## Which of the films with (001) faces that contain chlorine has the wanted electron affinity

The question is which of 14 films with (001) faces that contain chlorine has an electron affinity of 1.77 eV to within 0.10 eV. The electron affinity is obtained candidate by candidate from PBEsol calculations in Quantum ESPRESSO 7.5.

Each candidate has already had its mean nearest-neighbour distance calculated, and these earlier results are summarised below.

| candidate | crystal structure | film | mean nearest-neighbour distance (Å) |
|---|---|---|---|
| CaCl2(001) | Pnnm | 6.2 Å | 2.614 |
| Sr2Ca3Cl10(001) | – | 10 Å, Sr at the surface | 2.712 |
| NaCl(001) | rock salt | 14.0 Å | 2.784 |
| Ba2Ca3Cl10(001) | – | 10 Å, Ba at the surface | 2.732 |
| InAuCl2(001) | – | 9 Å, Au at the surface | 2.417 |
| InAgCl2(001) | – | 9 Å, Ag at the surface | 2.627 |
| Hg2P3Cl(001) | C2/c | 7.5 Å | 2.371 |
| BiSeCl(001) | Pnma | 7.5 Å | 2.770 |
| KCl(001) | rock salt | 12.4 Å | 3.101 |
| Na5Br2Cl3(001) | C2/m | 12.8 Å | 2.764 |
| LiInCl2(001) | – | 9 Å, Li at the surface | 2.413 |
| CsCl(001) | rock salt | 10.3 Å | 3.409 |
| Ca3Mg2Cl10(001) | – | 10 Å, Mg at the surface | 2.483 |
| AgCl(001) | rock salt | 13.6 Å | 2.700 |

Earlier results for films with (001) faces that contain chlorine show that those with a larger mean nearest-neighbour distance mostly have a smaller electron affinity, and we use this to guide the choice of the next candidate.

The search starts with Hg2P3Cl(001), for which the result is 5.23 eV. The result is too high, so we pick KCl(001), which has a larger mean nearest-neighbour distance of 3.101 Å. Its calculation gives 1.22 eV. Since the result is below the target, we turn to a crystal with a smaller mean nearest-neighbour distance, namely NaCl(001) (2.784 Å). It gives 1.69 eV. The search is thus finished after three runs, since this crystal is the one we set out to find.